### Finding the right pressure for a chosen lattice parameter c in Al2Cu5Pt (R-3m)

At which pressure does the lattice parameter c of Al2Cu5Pt (R-3m) reach 20.4282 Å, within 0.0200 Å? Calculations with PBE in VASP can answer this. Runs were possible at a fixed set of settings only. These were 0, 2, 4 and 6 GPa.

The first run is at 0 GPa. It gives 20.5545 Å. The current value is too high. Here the physics helps, since pressure usually shortens the lattice parameters. The next setting is therefore 2 GPa. It gives 20.4667 Å. The value moved toward the target but stopped short. The next run, at 4 GPa, gives 20.3839 Å. The search ends without a match. The target of 20.4282 Å lies between the results for 2 GPa and 4 GPa, two neighbouring settings. Neither result is within the tolerance. The closest is 2 GPa, with 20.4667 Å. A straight line between the two results reaches the target at about 2.9 GPa.